**Dependence of the strain normal to the plane of Cu (hcp) on the biaxial strain in the (0001) plane and choice of a working point**

For Cu (hcp), the biaxial strain in the (0001) plane is to be found at which the strain normal to the plane comes to 0.764 % ± 0.100 %. Each setting is calculated with LDA in GPAW. The possible settings for a run are limited to -2, -1, +1 and +2 %, so the answer has to be found among these values.

Starting at +2 %, the result is -1.527 %. So far the result is too low. It is known that a crystal that is stretched in a plane usually gets thinner across it. The search therefore continues with +1 %, and the calculation returns -0.756 %. Assuming a straight-line dependence through the last two runs, the target would be met at about -1.0 %. At -1 %, the nearest available setting, the result is 0.722 %. With this the target of 0.764 % is met within the tolerance, and the search is complete.